## Search over biaxial strain in the (0001) plane for a set mean nearest-neighbour distance of AlBO3 (R-3c)

The question is which biaxial strain in the (0001) plane brings the mean nearest-neighbour distance of AlBO3 (R-3c) to 1.481 Å, within 0.002 Å. Calculations with PBEsol in VASP answer it. The available settings are -3, -1.5, 0, +1.5 and +3 %. No others can be run.

At +3 %, the first result is 1.512 Å.

So far the result is too high. Since stretching a crystal usually moves its atoms apart, the next setting is 0 %. It gave 1.492 Å.

The linear estimate from the last two runs is about -1.6 %. The closest setting on offer is -1.5 %. The result is 1.482 Å.

The value falls inside the tolerance. The search took three runs in all.

All runs appear below in the order in which they were made.

```json
[
  {"strain (%)": 3, "mean nearest-neighbour distance (Å)": 1.512},
  {"strain (%)": 0, "mean nearest-neighbour distance (Å)": 1.492},
  {"strain (%)": -1.5, "mean nearest-neighbour distance (Å)": 1.482}
]
```